ScGaIn2N4 (Cmmm): matching a target band gap by adjusting the biaxial strain in the (001) plane

We want to find the biaxial strain in the (001) plane that brings the band gap of ScGaIn2N4 (Cmmm) to 0.51 eV, give or take 0.01 eV, using PBE in VASP. Runs can be done at -1.2, 0, +1.2 and +2.4 %, but not at any setting in between or beyond.

Our starting point is 0 %, which gives 0.49 eV. The value is below the target, but one run alone cannot tell us which way to move. A second run at +1.2 % gives 0.35 eV.

That moved away from the target, so we turn around and try −1.2 %, which gives 0.51 eV. This lies within the tolerance, and we stop here after three runs.

The following table gathers the runs above, listed in the sequence in which they were performed.

| strain (%) | band gap (eV) |
|---|---|
| 0 | 0.49 |
| 1.2 | 0.35 |
| −1.2 | 0.51 |